### Crystals that contain indium: selection of a crystal with a given minimum direct gap

A crystal with a minimum direct gap of 3.578 eV, within a tolerance of 0.100 eV, is sought among 9 crystals that contain indium. Calculations are performed one crystal at a time, with HSE06@PBE in GPAW. The crystal structures used here had previously been relaxed with PBE.

The table below lists the candidates together with their mean atomic mass, which is available beforehand.

```
candidate   structure  mean atomic mass (u)
TaInO4         Cmc2_1                 59.96
LuInSi2O7          C2                 41.63
Al7InN8          P3m1                 25.98
Cs2InAuI6      Pmn2_1                133.90
GaIn2BiO6          R3                 60.43
InHF2          P4/mmm                 38.46
Cs6InAs3       P2_1/m                113.70
InAuS3           C2/c                 81.59
Cs2InAuBr6     Pmn2_1                105.70
```

The choice of candidates is guided by earlier results for crystals that contain indium, in which a higher mean atomic mass mostly goes with a smaller minimum direct gap. LuInSi2O7 was calculated first and yielded 5.141 eV. As the last result is too high, InAuS3, with a higher mean atomic mass (81.59 u), was calculated next and gave 1.408 eV. Joining the last two results by a straight line, the target corresponds to a mean atomic mass of approximately 58.36 u. The calculation for TaInO4, the nearest remaining candidate at 59.96 u, gave 3.587 eV. The target of 3.578 eV is thereby met within the tolerance, and this crystal is identified as the one sought.